Among 8 crystals of space group Pm, we searched for one with a formation energy of -1.07 eV/atom, within 0.09 eV/atom, calculating the formation energy with PBEsol in Quantum ESPRESSO 7.5 for one candidate at a time.

For each candidate, the volume per atom had been obtained in earlier calculations. These values are shown below.

| candidate | volume per atom (Å³) |
|---|---|
| Al3P2N | 16.394 |
| Al2Ga2As3P | 22.143 |
| ZrHfNbGeO8 | 11.242 |
| MgZnO2 | 11.829 |
| Si2Pb9C5 | 21.904 |
| ZrTi2Pb3O9 | 13.192 |
| Pt3IrSi4 | 14.606 |
| Zr2CoCu | 16.367 |

Candidates were chosen according to earlier findings for crystals of space group Pm, in which a larger volume per atom mostly accompanied a higher formation energy.

The search started with ZrHfNbGeO8 and obtained -2.77 eV/atom.

The value lay below the target, and the search moved to a larger volume per atom. The candidate Al3P2N, with a volume per atom of 16.394 Å³, gave -0.69 eV/atom.

From a straight line through the two latest results, the target was expected near a volume per atom of 15.453 Å³. We therefore calculated Pt3IrSi4, with 14.606 Å³, and obtained -0.77 eV/atom.

The result exceeded the target, so a candidate with a smaller volume per atom was calculated next. For ZrTi2Pb3O9, with 13.192 Å³, the result was -2.45 eV/atom.

The search terminated after four runs without identifying the wanted crystal. Its volume per atom was constrained by the results and the guiding rule to lie between 13.192 Å³ and 14.606 Å³, yet the untried candidates all lay outside this range. The result closest to it was -0.77 eV/atom, obtained for Pt3IrSi4.